At which pressure does the volume per atom of RbPbBr3 (cubic perovskite) reach 43.0 Å³, within 0.4 Å³? Calculations with MACE-MPA-0 in MACE should answer this. Calculations can be done at 0, 2, 4 and 6 GPa and at no other setting.

At 2 GPa, the result is 39.5 Å³. The value so far is too low. Since pressure lowers the volume per atom, the next setting to try is 0 GPa. It gives 43.1 Å³.

That is within the tolerance, so the search stops here. An interpolation between the runs suggests that 43.0 Å³ is hit exactly at about 0.06 GPa.